**Finding the share of Ge replaced by Al that gives TiSiGe (Fdd2) its wanted volume per atom**

The task: find the share of Ge replaced by Al that gives TiSiGe (Fdd2) a volume per atom of 15.183 Å³, within 0.006 Å³. We use PET-OMat-S in UPET. The available runs use 0, 25, 50, 75 and 100 %, and nothing lies in between.

We start at 25 % and obtain 15.168 Å³. The result lies below the target, and one run leaves the direction open. We therefore calculate at 75 % and find 15.233 Å³.

The target lies between the results at 25 % and 75 %, so the next run is at 50 %, between them. It gives 15.184 Å³. This lies within the tolerance, so the search stops after three runs. Exactly 15.183 Å³ would correspond to about 48.4 %, interpolating between the runs.